Selection from crystals of space group I-42d by elastic constant C11

Which of 12 crystals of space group I-42d has an elastic constant C11 of 210.72 GPa, within 1.00 GPa? To answer this, the elastic constant C11 was calculated for one candidate at a time with LDA in CP2K 2026.2. Earlier calculations provide the volume per atom of each candidate, as given in the table below.

| candidate | volume per atom (Å³) |
|---|---|
| GeS2 | 21.7 |
| ZnGeSb2 | 27.3 |
| In2BiAs | 31.8 |
| Zn2TeSe | 24.5 |
| Si2SnC | 16.2 |
| CdGeAs2 | 24.3 |
| CdSnSb2 | 33.2 |
| CdSnP2 | 24.4 |
| ZnSnSb2 | 30.1 |
| GaAgTe2 | 29.4 |
| TlAgSe2 | 27.8 |
| AgGaS2 | 20.5 |

Among crystals of space group I-42d, a larger volume per atom has mostly gone with a lower elastic constant C11 in earlier results, and the choice of candidates follows this trend.

To begin, GaAgTe2 is taken, giving an elastic constant C11 of 71.70 GPa. Below target. Next is Si2SnC, chosen for its smaller volume per atom (16.2 Å³), with the result 210.40 GPa. Because this result lies within the tolerance, this crystal is the one sought, identified after two runs.